**Shear strain between [001] and [110] and the mean nearest-neighbour distance of MgSe (zinc blende)**

The task is to find the shear strain between [001] and [110] that brings the mean nearest-neighbour distance of MgSe (zinc blende) to 2.575 Å. A deviation of up to 0.001 Å is accepted. We use PET-MAD-S 1.6 in UPET 0.3.1. The calculations can be done at 0, +1.12, +2.25 and +3.38 % only.

The first run, at 0 %, gives 2.578 Å. The search started from an extreme setting. That run gave a value that was too high. All remaining settings therefore lie on one side. The next choice was +1.12 %, which gave 2.574 Å. This is close enough to the target of 2.575 Å. The search stops here. Between the runs, the value should equal 2.575 Å at about +0.84 %.